## Setting the maximum atomic spin moment of CrN (rock salt) by variation of biaxial strain in the (001) plane

Target for this series: a maximum atomic spin moment of 2.451 μB for CrN (rock salt), within 0.005 μB, by adjusting the biaxial strain in the (001) plane. Calculations are done with r2SCAN in VASP. Prior to these calculations, all structures had been relaxed using LDA. Only the settings -2.4, -1.2, 0, +1.2 and +2.4 % were available for the calculations.

A first calculation was made at 0 %. It gave 2.514 μB. The value exceeds the target, and one run alone does not indicate the direction. A second run at +1.2 % gave 2.535 μB.

According to a linear estimate based on the last two runs, the target lies at about -3.6 %. The nearest possible setting is -2.4 %, and it gave 2.453 μB. The target is thus met within the tolerance, and the search concludes.